For MgI2 (CdI2 type) we search for the biaxial strain in the plane normal to [001] that gives a volume per atom of 32.53 Å³ within 0.10 Å³. Each run is a PBEsol calculation in the unnamed code. Only -2.5, -1.5, -0.5, 0, +1, +1.5, +2 and +3 % are available as settings for a run.

The first run, at 0 %, gives 31.31 Å³.

Our last value was too low, and since stretching a crystal usually gives it more volume, we know where to look next. The run at +3 % gives 32.57 Å³. That is within the tolerance, so the search ends here.